At which isotropic strain does the volume per atom of SnTe (rock salt) reach 34.0 Å³, within 0.3 Å³? Calculations with r2SCAN in the unnamed code answer this. The available settings are -2.89, -1.05, 0, +0.17, +1.05, +1.72, +5.32 and +5.85 %, and no other values can be run.

The search begins with a run at 0 %, which gives 32.3 Å³.

The value so far is too low. Since a stretched lattice has more volume per atom, the next setting to try is +5.32 %, which gives 37.8 Å³.

From a straight line through the two latest points, the target should be near +1.64 %. At +1.72 %, the nearest possible setting, we get 34.0 Å³.

This meets the target of 34.0 Å³ within the tolerance, and the search ends.